Sought is the crystal among 9 crystals that contain lutetium with a transverse speed of sound of 1.460 km/s, within 0.050 km/s. The transverse speed of sound is calculated one candidate at a time with PET-OMAD-S in UPET 0.3.1. The table below lists the volume per atom of every candidate, as obtained in earlier calculations.

```
candidate              volume per atom (Å³)
Lu3InC (Pm-3m)                         21.1
LaLuV2O8 (I-4m2)                       14.2
LuYGaN3 (P3m1)                         12.1
LuVO4 (I4_1/amd)                       12.9
LuZnSn (half-Heusler)                  22.4
LuHg (CsCl type)                       23.1
Lu3ZrN4 (Pm-3m)                        12.4
Lu2ScIn9 (P-3m1)                       22.8
LuPd3 (Cu3Au type)                     16.3
```

For crystals that contain lutetium, earlier calculations indicate that the transverse speed of sound is mostly lower where the volume per atom is larger. Candidates are selected with this in mind. For LuVO4, the first candidate, the transverse speed of sound comes out as 2.794 km/s. This is too high, so a crystal with a larger volume per atom is taken next: Lu3InC, with 21.1 Å³. It gives 2.525 km/s. The result is too high. LuHg, whose volume per atom is larger at 23.1 Å³, follows and gives 1.454 km/s. The crystal sought is thus identified after three runs.